Adjusting the uniaxial stress of NiO (P4_2/mmc) by strain along [100] under uniaxial stress

Using PBE in the unnamed plane-wave code, we look for the strain along [100] under uniaxial stress at which NiO (P4_2/mmc) reaches a uniaxial stress of 4.416 GPa, allowing a deviation of 0.400 GPa. The calculations can only be run at the following settings: -2, -1, +1 and +2 %.

Our first run is at −2 %. It gives −4.449 GPa.

Our current result is too low. We know from physics that more stretching needs more tensile stress. This points to −1 % as the next setting, and the calculation gives −2.203 GPa.

A straight line through the last two runs reaches the target at about +1.9 %. The nearest setting available is +2 %, which gives 4.157 GPa.

This agrees with the target within the tolerance, which concludes the search.